Target: a lattice parameter a of 2.44 Å within 0.01 Å for FeNi (P4/mmm). Variable: pressure. Calculations: PBE, Quantum ESPRESSO 7.5. Restriction: the setting is limited to 0, 5, 10 and 20 GPa.

Starting at 5 GPa: 2.49 Å. The value is too high. Given that pressure usually shortens the lattice parameters, the appropriate next setting is 10 GPa. The run with 10 GPa gives 2.47 Å. Estimate (straight line, last two runs): 17.5 GPa. Available setting closest to it: 20 GPa, with 2.44 Å. This is within the tolerance, and the search ends.